# Finding the strain along [001] under uniaxial stress that gives NiPdPt2Ge4 (Pm) a chosen density

The task: find the strain along [001] under uniaxial stress at which NiPdPt2Ge4 (Pm) has a density of 11.02 g/cm³, to within 0.01 g/cm³. We compute with PET-OMat-S in UPET. Runs are possible at -4.5, -3, -1.5 and 0 %, and at no other setting.

A first run at 0 % returns 10.92 g/cm³. The current result is too low. We use the fact that stretching a crystal usually lowers its density and choose −3 % as the next setting. This run gives 11.02 g/cm³. This meets the target: at −3 %, the value is 11.02 g/cm³, close enough to 11.02 g/cm³ after two runs.